The task: find, among 17 crystals of space group P-3m1, one with a density of 6.9 g/cm³, to within 0.3 g/cm³. Each candidate is calculated separately with PBE in the unnamed plane-wave code. We already have the mean atomic mass for all candidates. They are listed here.

```
candidate  mean atomic mass (u)
Na3Te2                    64.83
TiGeSe4                   72.73
Sc3SbP2                   53.10
Hf2SnO6                   63.52
Al3Co2Ru                  49.98
Rh3N2                     67.35
LiAl2O3                   18.15
SnBi5O2                  149.45
Cd3Te2                   118.49
Ge2SnSe3                  83.48
Ge2Se3                    76.43
Bi2Te5                   150.85
TlHg3S2                  145.04
As                        74.92
PdPt3S8                   79.01
In3H2                     69.30
Al3P2                     28.58
```

We use a trend from earlier results. In crystals of space group P-3m1, the density is mostly higher when the mean atomic mass is higher.

We start with Hf2SnO6. The result is 9.5 g/cm³. This is too high. So the next crystal should have a lower mean atomic mass. We take LiAl2O3, with mean atomic mass 18.15 u. It gives 2.1 g/cm³. From a straight line through the two most recent points, a mean atomic mass of about 47.58 u is expected to meet the target. Among those left, Al3Co2Ru (49.98 u) is nearest, and its result is 6.7 g/cm³. So the search ends with this crystal, close enough to 6.9 g/cm³.